### Searching crystals that contain oxygen for a chosen minimum direct gap

This search goes through 14 crystals that contain oxygen, calculating one minimum direct gap at a time with LDA in CP2K 2026.2, until one comes within 0.100 eV of 4.554 eV.

Earlier calculations give the mean nearest-neighbour distance for every candidate, as shown in the following table.

| candidate | structure | mean nearest-neighbour distance (Å) |
|---|---|---|
| Zr2TiO6 | P-3m1 | 2.0890 |
| GaInO3 | R3c | 1.9700 |
| Ge3SO6 | Cmcm | 1.7484 |
| AsNO | I2_12_12_1 | 1.7435 |
| AlPO4 | P6_422 | 1.5556 |
| LaScO3 | cubic perovskite | 2.1629 |
| TiSiO4 | F-43m | 1.6408 |
| YScB2O6 | R-3 | 1.5350 |
| AlGaCu2O4 | P-3m1 | 1.8649 |
| LaVO4 | I4_1/amd | 1.8254 |
| PbAs2O6 | P-31m | 1.9166 |
| Ca3ZnO4 | Imm2 | 2.1372 |
| KLaO2 | R-3m | 2.5253 |
| AlInCu2O4 | P2/m | 1.8728 |

For crystals that contain oxygen, a larger mean nearest-neighbour distance has mostly gone together with a smaller minimum direct gap in earlier results, and this helps us decide which candidate to try. First, we calculate GaInO3. The result is 1.801 eV. The value falls short of the target, so we go to a smaller mean nearest-neighbour distance. For YScB2O6 (mean nearest-neighbour distance 1.5350 Å), the result is 4.615 eV. This crystal is the one we were looking for, so the search ends after two runs.